### Which of the crystals of space group P3m1 has the longitudinal speed of sound we want

Which of these 12 crystals of space group P3m1 has a longitudinal speed of sound of 3.541 km/s, within 0.200 km/s? We find out by running PBE in VASP on one candidate at a time. Earlier calculations already give the mean nearest-neighbour distance of each candidate, so we list them here.

```
candidate    mean nearest-neighbour distance (Å)
NbMoCN                                      2.21
AlInBi2                                     2.83
Be3HgSeS3                                   2.19
B3P2N                                       1.78
Pb3TeSeS                                    3.09
Al2In4As3P3                                 2.52
Mg2HgTe2S                                   2.66
Al4Bi2SbP                                   2.61
MgCd3SeS3                                   2.55
Ga2BAs3                                     2.29
CdZnS2                                      2.41
GaInP2                                      2.45
```

Among crystals of space group P3m1, a larger mean nearest-neighbour distance mostly goes with a lower longitudinal speed of sound, judging by earlier results. That guides our choice here.

1. We try Be3HgSeS3 first and find 4.995 km/s.
2. Since we're above the target, we try CdZnS2, with its larger mean nearest-neighbour distance of 2.41 Å. It gives 4.529 km/s.
3. A straight line through the last two results aims at a mean nearest-neighbour distance near 2.88 Å. So we run AlInBi2, whose mean nearest-neighbour distance of 2.83 Å is the closest left, and get 2.978 km/s.
4. Fitting a straight line to the last two results, we land at a mean nearest-neighbour distance of roughly 2.68 Å. Among those left, Mg2HgTe2S is closest with 2.66 Å, and it gives 3.461 km/s.

That is the one we want, so we stop the search after four runs.